**Selecting from crystals of space group P4/mmm that contain palladium by density**

Sought: a crystal among 14 crystals of space group P4/mmm that contain palladium with a density of 5.57 g/cm³, to within 0.30 g/cm³. Calculations use PBE in VASP, one candidate after another.

Already available for each candidate is its mean atomic mass, as follows.

| candidate | mean atomic mass (u) |
|---|---|
| Rb2PdCl4 | 59.9 |
| Fe5Co2Ni2Pd | 62.1 |
| Co2Pd2N | 68.9 |
| Y2InPdSi4 | 63.9 |
| AgPd | 107.1 |
| PdIr | 149.3 |
| Ti4CuPd | 60.2 |
| Fe3Co2Pd | 65.3 |
| BaPd2P2 | 82.4 |
| MnFe2Pd3 | 81.0 |
| Ti2ZnPd | 66.9 |
| Fe3Pd2Pt | 95.9 |
| MgTiPd2 | 71.3 |
| Fe2Pd9Pt | 105.4 |

The choice rests on earlier results for crystals of space group P4/mmm that contain palladium, in which a higher mean atomic mass mostly comes with a higher density.

1. Calculated first, Co2Pd2N gives a density of 9.49 g/cm³.
2. The result is too high. Next is Rb2PdCl4, whose mean atomic mass is lower at 59.9 u, and it gives 2.89 g/cm³.
3. The last two results, joined by a straight line, suggest a mean atomic mass of about 63.6 u. Among the remaining crystals, Y2InPdSi4 at 63.9 u is closest. It gives 5.63 g/cm³.

It is therefore the crystal that was sought, and no further candidates need checking.